Locating the share of Hg replaced by Zn at which HgSe (zinc blende) reaches a target lattice parameter a

The target is a lattice parameter a of 5.886 Å for HgSe (zinc blende), with a tolerance of 0.030 Å. We vary the share of Hg replaced by Zn and calculate each setting with LDA in GPAW 26.7.0. For this question the available settings are 0, 25, 50, 75 and 100 %. Intermediate values cannot be run.

At 50 %, the first calculation gives 5.810 Å. This is too low, and one run does not tell us which way to go, so a second run is made at 100 %. It gives 5.556 Å. Drawing a straight line through the last two results, we expect the target at about 35 %. The nearest setting we can use is 25 %, and it gives 5.939 Å. The search ends without a match. The target of 5.886 Å falls between the results for 25 % and 50 %, which are neighbours among the available settings, yet both miss it by more than the tolerance. Of the two, 25 % comes closest at 5.939 Å. Interpolating linearly, the target would be reached at about 35 %.